This page records a search among 9 crystals of space group P2/m for an effective hole mass of 0.624 mₑ (tolerance 0.020 mₑ). Calculations were done one by one with LDA in GPAW. Structure relaxation was done earlier with PBE+D3(BJ), and I kept those structures here.

From earlier calculations I have the minimum direct gap for every candidate:

| candidate | minimum direct gap (eV) |
|---|---|
| MgZnCl4 | 4.157 |
| SnPb3I8 | 1.837 |
| ZrPtS4 | 0.706 |
| ZrTiN2Cl2 | 1.518 |
| ScAgBr4 | 1.240 |
| SiSnS4 | 1.026 |
| MgZnBr4 | 3.125 |
| WMoTeSe3 | 0.960 |
| MgZnI4 | 2.230 |

The choice follows a trend seen earlier among crystals of space group P2/m, where a larger minimum direct gap mostly goes with a larger effective hole mass. The search starts at ZrPtS4, whose effective hole mass is 0.534 mₑ. Too low. I moved to SiSnS4, whose minimum direct gap is larger at 1.026 eV, and got 0.630 mₑ. This crystal fits the target within the tolerance, and I stopped the search after two runs.